Among 11 crystals of space group P3m1, we look for one with a shear modulus of 16.04 GPa, within 4.00 GPa. Each candidate is calculated in turn with MACE-MPA-0 in MACE.

The table lists the mean nearest-neighbour distance of every candidate, taken from earlier calculations.

| candidate | mean nearest-neighbour distance (Å) |
|---|---|
| NbGeC2 | 2.02 |
| GaCuPtAs | 2.56 |
| Co4Ag5Sn3 | 2.66 |
| Al5BSb6 | 2.59 |
| TaV2CN2 | 2.11 |
| GaAlP2 | 2.38 |
| NbV5C3N3 | 2.07 |
| MgHg3S4 | 2.55 |
| Co3Ni4Si4 | 2.30 |
| ZrHfTiN3 | 2.22 |
| Ta2VMoC2 | 2.13 |

Previous work on crystals of space group P3m1 shows that their mean nearest-neighbour distances and shear moduli mostly move in opposite directions, which guides the selection.

Starting with Co3Ni4Si4, we obtain a shear modulus of 62.22 GPa. The last value is too high. A larger mean nearest-neighbour distance points to MgHg3S4, at 2.55 Å, which gives 14.50 GPa. Its value matches the target of 16.04 GPa within the tolerance, so this is the crystal the search looked for.